The target is a minimum direct gap of 2.998 eV for Ge2SiN4 (I-42d), within 0.030 eV. We calculate with LDA in CP2K 2026.2 to locate the biaxial strain in the (001) plane that gives it. Before these calculations, we relax the crystal structures with PBEsol. Runs are available at -2, -1, 0, +1 and +2 % and at no other setting.

The search begins at +1 %, which gives 2.567 eV. The first value falls below the target, and a single run leaves the direction open. A run at 0 % gives 2.727 eV. Drawing a straight line through the last two results places the target near -1.7 %. We take -2 %, the nearest setting we can use, and obtain 3.014 eV. The result lies within the tolerance, which ends the search after three runs.